The biaxial strain in the (0001) plane at which the mean nearest-neighbour distance of TiFe3O6 (R3) attains 1.943 Å, to within 0.001 Å, is to be determined. For this purpose, calculations are carried out with PBE using GPAW. The settings open to calculation are restricted to -1, 0, +1 and +2 %.

At 0 %, the first run yields 1.935 Å. Because the current result is too low and stretching a crystal usually moves its atoms apart, the search proceeds to +1 %. The value found there is 1.943 Å. With this result the target of 1.943 Å is reached within the tolerance, and the search is ended.